The search covers 14 crystals that contain tantalum. For each candidate, the unnamed code calculates the mean nearest-neighbour distance with r2SCAN. The target is 2.4807 Å, with a tolerance of 0.0300 Å.

Each candidate's mean atomic mass is available before the search starts. The values are as follows.

```
candidate          structure  mean atomic mass (u)
Ta2HgMo              Heusler                 164.6
Ta2Al5Cu              P4/mmm                  70.0
Ta2NbCN2                Amm2                  82.5
TaReMoP3                 P-6                  92.7
LaTaO4                  C2/c                  64.0
KTaO3       cubic perovskite                  53.6
TaMo2N3                P-62m                  69.1
ZrTa3C4                 Pmmm                  85.3
ZrHfTa2Si2              Fmm2                 114.6
Ta2MoO8                 Cmm2                  53.3
HfTaVN3                  P-6                  75.4
ZrTa2C3               I4/mmm                  81.5
KTaS3                    R3c                  63.2
TaNbN2                  Imm2                  75.5
```

Earlier results for crystals that contain tantalum show that those with a higher mean atomic mass mostly have a larger mean nearest-neighbour distance. This guides the choice of candidates. The first calculation is for TaNbN2. The mean nearest-neighbour distance is 2.2175 Å. The result lies below the target. The search moves to a higher mean atomic mass. The next candidate is TaReMoP3, with 92.7 u. It yields 2.4554 Å. This value, 2.4554 Å for TaReMoP3, lies within the tolerance. The search is complete after two runs.